The goal here is to find, among 10 crystals that contain iridium, a crystal with a density of 13.6 g/cm³, within 0.3 g/cm³. Each candidate is calculated separately with PBEsol in Quantum ESPRESSO. Before the search begins, the mean atomic mass is known for every candidate. The table lists these values.

```
candidate      structure  mean atomic mass (u)
Ga3Ir4Si           Im-3m                   126
Fe3PdIr3              R3                   122
IrMoSi      half-Heusler                   105
Ti3IrSi4              Pm                    56
IrRu               P-3m1                   147
TiIrSb      half-Heusler                   121
AlIr           CsCl type                   110
Al4CuPt2Ir          Cmmm                    94
Ti4Au3Ir          P4/mmm                   122
Mn3FeIr12          Im-3m                   158
```

Earlier results for crystals that contain iridium show that those with a higher mean atomic mass mostly have a higher density. We use this to guide the choice of the next candidate. The search starts with Fe3PdIr3, which gives 15.4 g/cm³. That is too high. Moving to a lower mean atomic mass, we take AlIr, whose mean atomic mass is 110 u. Its result is 13.6 g/cm³. Since this is close enough to 13.6 g/cm³, we have found the crystal and stop here after two runs.